For SnO2 (P4_2/mnm) I wanted the biaxial strain in the (001) plane at which the density reaches 6.69 g/cm³, within 0.01 g/cm³. I searched for it with MACE-MPA-0+D3(BJ) calculations in MACE 0.3.16. The settings are limited to -1, 0, +1 and +2 %, so any run has to use one of them.

My first run was at 0 %. It gave 6.77 g/cm³.

The current value is too high. Stretching a crystal usually lowers its density, so I chose +2 % as the next setting. It gave 6.59 g/cm³.

The last two runs put the target at about +0.9 % on a straight line. At +1 %, the nearest available setting, I got 6.68 g/cm³.

Since this lies within the tolerance, no further runs were needed. The search took three runs in total.

The table below lists every run described above, in the order in which I made them.

```
strain (%),density (g/cm³)
0,6.77
2,6.59
1,6.68
```